Candidate by candidate, PBE+D3(BJ) calculations in VASP 6.6.1 test 14 point defects in crystals that contain sulfur for a change in volume per atom within 0.10 % of -1.05 %.

The table below shows the distance to the site's neighbours of every candidate, taken from earlier calculations.

```
candidate   crystal structure                      defect  mean distance to neighbours (Å)
Al4Se3S                  P3m1  Cl-doped, cell of 32 atoms                             2.61
ReMoS4                   C2/m  Se-doped, cell of 24 atoms                             2.54
NbWSe2S2                   Pm                      25% As                             2.56
ZrHf2Se2S4               C2/m                    16.7% As                             2.67
Ti2Sn2SeS7               P3m1  Bi-doped, cell of 36 atoms                             2.69
HfSnSe2S2                P3m1  Bi-doped, cell of 24 atoms                             2.76
Nb2Mo2Se7S               P3m1  Te-doped, cell of 36 atoms                             2.71
ZnCu5Te2S4               P3m1                       25% P                             2.22
La4Se3S3               Pmc2_1                    8.33% Cl                             3.02
Al2SeS                  P-6m2   P-doped, cell of 32 atoms                             2.32
TaTeS                   P-6m2                       25% N                             2.09
MoS2                 P6_3/mmc                     6.25% P                             2.41
NbWSeS3                  Pmm2                     8.33% P                             2.44
GaInS2                  P-6m2                      25% Cd                             2.55
```

The search draws on a trend in earlier results for point defects in crystals that contain sulfur. Those with a larger distance to the site's neighbours mostly show a larger change in volume per atom.

First up is Bi-doped HfSnSe2S2, yielding 1.61 %. Too high. We turn to MoS2 with 6.25% P, whose distance to the site's neighbours is smaller at 2.41 Å, and obtain -1.12 %. That matches the target of -1.05 %, and the search ends after two runs.